Finding the pressure that gives ZrN (rock salt) a chosen density

Our target is a density of 7.19 g/cm³ for ZrN (rock salt), with a tolerance of 0.01 g/cm³. The setting we vary is the pressure, and each run uses PBE in the unnamed code. In this workflow the setting can take the values -2, -1, 0, 0.9, 2.1, 4.5, 9, 22.5 and 30 GPa and nothing in between.

We start at 30 GPa and obtain 7.94 g/cm³. The current value is too high. Since pressure raises the density, the next setting has to lie on the side that corrects this, which is 4.5 GPa. It gives 7.33 g/cm³. From a straight line through the last two points, the target should lie near -1.35 GPa. The nearest setting we can use is -1 GPa, and it gives 7.17 g/cm³. Fitting a straight line to the last two runs places the target at about -0.31 GPa. We take 0 GPa, the nearest available setting, which yields 7.20 g/cm³. Since this is close enough to 7.19 g/cm³, within the tolerance, no further runs are needed. The search took four runs in total.